**Finding the biaxial strain in the (001) plane at which MgZnO2 (P4/mmm) has the desired minimum direct gap**

The aim is to find the biaxial strain in the (001) plane at which the minimum direct gap of MgZnO2 (P4/mmm) comes to 3.026 eV, within 0.010 eV. Calculations with LDA in CP2K are used for this. Only the settings -0.75, 0, +0.75 and +1.5 % are available for runs.

At +1.5 %, the first calculation yields 2.806 eV. The first value, obtained at the extreme setting, falls short of the target. Only one side is left open, and the next run, with +0.75 %, gives 2.890 eV. By a linear estimate from the last two runs, the target lies near -0.46 %. The closest available setting, -0.75 %, gives 3.031 eV. Since this is within the tolerance, the search is closed, having taken three runs in total.